# Locating a wanted shear modulus among crystals of three elements

The aim is to identify, among 10 crystals of three elements, one with a shear modulus of 17.16 GPa within 3.00 GPa, and to this end the candidates are calculated one at a time with MACE-MPA-0 in MACE. Earlier calculations have already provided the volume per atom for every candidate, and these values are collected below.

\begin{tabular}{lrr}
\hline
candidate & structure & volume per atom (Å³) \\
\hline
Hf5InN6 & C2/m & 11.86 \\
Ge2Sn3O10 & Cmmm & 11.38 \\
In2Cd3O6 & R3m & 15.62 \\
In3AsP2 & I-4m2 & 27.61 \\
Fe4Co3Pd & Cmmm & 12.27 \\
Co2Ni3O5 & R-3m & 9.85 \\
SnPb5O8 & P4\_22\_12 & 19.14 \\
TiSnS4 & Imma & 22.18 \\
Fe9Ni2Pt & P4/mmm & 12.23 \\
MgRuO3 & Pnma & 10.34 \\
\hline
\end{tabular}

Previous results for crystals of three elements suggest an opposing trend: where the volume per atom is larger, the shear modulus is mostly lower, and the search draws on this.

For the first candidate, MgRuO3, the result is 57.31 GPa. The result lies above the target, so the next candidate should have a larger volume per atom. This is SnPb5O8, whose volume per atom is 19.14 Å³, and it yields 15.32 GPa. It follows that this is the crystal being looked for, found after two runs.